## A screen of crystals of space group C2/m for a chosen band gap

Among 11 crystals of space group C2/m, we searched for one with a band gap of 1.2 eV, within 0.1 eV, calculating the band gap with r2SCAN+D3(BJ) in VASP 6.6.1 for one candidate at a time. The geometries were taken from an earlier relaxation with PBE+D3(BJ). The previously known mean atomic mass of the candidates is tabulated below.

```
candidate  mean atomic mass (u)
Sb2Se3                       96
ZnCd2Cl6                     56
As2Se3                       77
InS                          73
CdPTe3                      105
CaCdBr4                      79
As2Te2Se                     97
InSbTe3                     124
MgZnH4O4                     16
SnSeS                        77
Mg2SnBr6                     72
```

Previous results on crystals of space group C2/m showed the mean atomic mass and the band gap mostly moving in opposite directions, those with a higher mean atomic mass having a smaller band gap. This guided the search. We began with As2Se3, which gave 0.6 eV. To raise the result, we selected Mg2SnBr6, whose mean atomic mass of 72 u was lower, and obtained 2.9 eV. This result was too high, so a crystal with a higher mean atomic mass was taken next: InS, with 73 u, gave 1.2 eV. This crystal was accordingly the one sought, and no further candidates were examined after three runs.